Using PBE in the unnamed plane-wave code, we calculate the density of 12 crystals of two elements one by one until we find a value within 0.50 g/cm³ of 4.76 g/cm³.

We already have the mean atomic mass for all candidates, as listed here.

| candidate | structure | mean atomic mass (u) |
|---|---|---|
| Be3B2 | P-3m1 | 10 |
| Y2Se | R-3m | 86 |
| CoPt | P4/mmm | 127 |
| Nb3C2 | Pm-3m | 61 |
| PtB | Cmmm | 103 |
| Al5P2 | P6mm | 28 |
| K3Pb | Fm-3m | 81 |
| KI | P2_13 | 83 |
| NiN2 | fluorite | 29 |
| Os3Bi | I4/mmm | 195 |
| CsLi2 | Pn-3m | 49 |
| CdSe | wurtzite | 96 |

In earlier results for crystals of two elements, candidates with a higher mean atomic mass mostly showed a higher density. That trend guides the selection here.

We start with CdSe. It gives 5.34 g/cm³.

To bring the value down toward the target, we try a lower mean atomic mass. Y2Se, at 86 u, gives 5.07 g/cm³.

That meets the requirement, and this crystal is the one the search was after. The search took two runs.